This record covers a search among 11 crystals of space group P4/nmm for an electronic permittivity of 6.59 within 0.20. The electronic permittivity of each candidate was calculated individually, using PBE in Quantum ESPRESSO. Previously calculated band gaps of the candidates are listed below.

| candidate | band gap (eV) |
|---|---|
| PbBrCl | 2.7 |
| SrClF | 5.9 |
| PbIBr | 1.5 |
| CsNaTe | 2.0 |
| CaHCl | 3.9 |
| YClO | 5.1 |
| LaCuSeO | 1.5 |
| BaClF | 5.4 |
| CaClF | 5.7 |
| LiBeP | 1.2 |
| LaClO | 4.1 |

Among crystals of space group P4/nmm, earlier data showed band gap and electronic permittivity mostly moving in opposite directions: a larger band gap usually meant a lower electronic permittivity. Candidates were picked accordingly. Run one was done for LiBeP and gave 8.26. With the result too high, the search moved to a larger band gap: PbBrCl (2.7 eV), which gave 5.02. Drawing a straight line through the last two points gave a band gap of about 2.0 eV. CsNaTe, with 2.0 eV, was nearest among those left and yielded 4.33. With CsNaTe, the value moved away from the target even though the band gap suggested otherwise. The search continued with this in mind. With the result too low, the search moved to a smaller band gap: PbIBr (1.5 eV), which gave 6.46. With 6.46, PbIBr was within tolerance, and the search ended after four runs.